Tuning the mean nearest-neighbour distance of LiNbO3 (R3c) by pressure

We look for the pressure at which the mean nearest-neighbour distance of LiNbO3 (R3c) reaches 1.8969 Å, within 0.0020 Å, using PBE in GPAW 26.7.0. We can run at 0, 4, 8 and 16 GPa only.

Starting at 0 GPa, the calculation yields 1.9185 Å.

The value so far is too high. Since pressure usually brings the atoms closer together, the next run uses 8 GPa, which gives 1.8963 Å.

This lies within the tolerance of the target, so the search ends after two runs.